**Searching crystals with the half-Heusler structure for a wanted density**

Among 15 crystals with the half-Heusler structure, the one with a density of 8.060 g/cm³ is to be found, to within 0.200 g/cm³. The candidates are calculated one at a time in UPET with PET-OMat-S+D3(BJ).

The table below gives the known mean atomic mass of all candidates.

| candidate | mean atomic mass (u) |
|---|---|
| TaFeSb | 120 |
| NbRuAs | 90 |
| ZrNiSn | 90 |
| VCoSi | 46 |
| TiCoBi | 105 |
| ScAuGe | 105 |
| NbRuSb | 105 |
| NbRuBi | 134 |
| TiPtSn | 121 |
| TiPtGe | 105 |
| TiPdGe | 76 |
| NbRuP | 75 |
| LiZnN | 29 |
| ScNiSb | 75 |
| LiAlC | 15 |

From earlier results it is known that, for crystals with the half-Heusler structure, the density is mostly higher when the mean atomic mass is higher. This rule, which is limited to crystals with the half-Heusler structure, is followed here.

1. A value of 5.941 g/cm³ is obtained for VCoSi, the first candidate.
2. The result lies below the target. For this reason TiPdGe is taken next, as its mean atomic mass is higher (76 u). A value of 7.370 g/cm³ is obtained.
3. A higher mean atomic mass should bring the value up, so ZrNiSn is chosen, with 90 u. Its result is 7.987 g/cm³.

The crystal that was sought has thus been found.